This search runs through 12 crystals that contain carbon, one MACE-MPA-0 calculation in MACE 0.3.16 at a time, until a shear modulus of 104.07 GPa, within 6.00 GPa, turns up.

The following table collects the formation energy of each candidate, as known from earlier calculations.

| candidate | formation energy (eV/atom) |
|---|---|
| Si2GePb2C3 (Fmm2) | 0.596 |
| HfTa3P2C2 (P3m1) | -0.593 |
| Mn2FeC6N6 (P-31m) | 0.102 |
| V4CN3 (Cmmm) | -0.906 |
| TiMoCN (R3m) | -0.780 |
| Ta2WCN2 (Amm2) | -0.594 |
| ZrNb2CN2 (I4/mmm) | -0.987 |
| HfNbC2 (P4/mmm) | -0.804 |
| NbSnC2 (P-4m2) | 0.475 |
| Ta3Nb3As4C2 (P-3m1) | -0.294 |
| TaNbC2 (Pm) | -0.122 |
| WC (WC type) | -0.120 |

Among crystals that contain carbon, a higher formation energy mostly goes with a lower shear modulus, according to earlier results. The search uses this to pick its next candidate.

The first candidate is Mn2FeC6N6, and its shear modulus comes out at 39.42 GPa. Since the value lies below the target, we choose Ta3Nb3As4C2 for its lower formation energy, -0.294 eV/atom. Its result is 48.17 GPa. That is too low, so we pick a crystal with a lower formation energy: TiMoCN, with -0.780 eV/atom. It gives 102.22 GPa. That matches the target of 104.07 GPa, and the search ends after three runs.